We search 10 crystals that contain aluminium for a maximum zone-centre phonon frequency without LO shift of 466 cm⁻¹. The tolerance is 10 cm⁻¹. Candidates are calculated one after the other with PET-MAD-S 1.6 in UPET. For each candidate, the known mean atomic mass is given below.

```
candidate	structure	mean atomic mass (u)
ScAlGaN3	Imm2	30.6
TaAl6W	P4/mmm	65.8
Al3SbAsP	P3m1	51.4
TiAlWC	R3m	67.7
AlGa4InP6	P3m1	50.5
Al5Pt	I4/mcm	55.0
BaAlCuH6	F-43m	26.0
Ti3Al2RuN2	P3m1	40.8
Na6AlGaF12	R-3m	23.1
Al2GaAuSb4	Cm	101.0
```

For crystals that contain aluminium, mean atomic mass and maximum zone-centre phonon frequency without LO shift mostly move in opposite directions in earlier results. A higher mean atomic mass therefore suggests a lower maximum zone-centre phonon frequency without LO shift.

1. For BaAlCuH6, the first candidate, the maximum zone-centre phonon frequency without LO shift is 1248 cm⁻¹.
2. This is too high, so a crystal with a higher mean atomic mass is next: Al2GaAuSb4, with 101.0 u. It gives 299 cm⁻¹.
3. Since this is too low, a crystal with a lower mean atomic mass is taken next: TaAl6W, with a mean atomic mass of 65.8 u, which gives 381 cm⁻¹.
4. Linear estimate: a mean atomic mass of about 29.3 u. Nearest remaining candidate: ScAlGaN3, at 30.6 u. Result: 668 cm⁻¹.
5. A straight line gives about 55.4 u for the mean atomic mass. Among the remaining crystals, Al5Pt (55.0 u) is nearest. The result is 471 cm⁻¹.

This crystal matches the target of 466 cm⁻¹. No further candidates are needed.